We search for the biaxial strain in the (0001) plane at which the density of ZnGeO3 (R3c) reaches 6.413 g/cm³ within 0.020 g/cm³, computing each run with PET-MAD-S 1.6 in UPET. The setup permits runs at -2, -1, 0, +1 and +2 %. No intermediate or further settings enter the calculation.

At 0 %, the first calculation yields 6.507 g/cm³. The current value is too high. Since stretching a crystal usually lowers its density, the search moves to +2 %, which gives 6.341 g/cm³. The last two runs define a line that meets the target at roughly +1.1 %. We take the nearest setting, +1 %, and get 6.424 g/cm³. This lies within the tolerance, and the search ends after three runs.

The table below lists all runs described above, in the order in which we make them.

```
strain (%)  density (g/cm³)
0                     6.507
2                     6.341
1                     6.424
```